For Zr3HfO8 (P-4m2), we search for the strain along [001] under uniaxial stress that gives a band gap of 4.109 eV within 0.007 eV. The runs use PBEsol in VASP 6.6.1. We used structures relaxed with PBE. Calculations are available only at 0, +1.2, +2.4 and +3.6 %.

The search begins at 0 %, with a result of 4.044 eV. The search began at an end of the available settings. That result falls short of the target. The next candidate is +2.4 %, on the only side left. It yields 4.128 eV. The target lies between the results at 0 % and +2.4 %. The next run, at +1.2 %, gives 4.094 eV. Results for +1.2 % and +2.4 % enclose the target of 4.109 eV. These settings are neighbours, and both miss the tolerance. The best result is 4.094 eV, for +1.2 %. Interpolating linearly gives an estimate of about +1.7 %.